At what strain along [0001] under uniaxial stress is the uniaxial stress of MgZnO2 (R-3m) equal to 5.821 GPa, within 0.600 GPa? PBEsol+D3 calculations in SIESTA give the answer. The search is limited to -2, -1, +1 and +2 %, as runs at other settings are not possible.

At +1 % the result is 2.841 GPa. +2 % comes next, because more stretching needs more tensile stress and the value so far is too low. It gives 5.721 GPa. This meets the target of 5.821 GPa within the tolerance, and the search ends after two runs.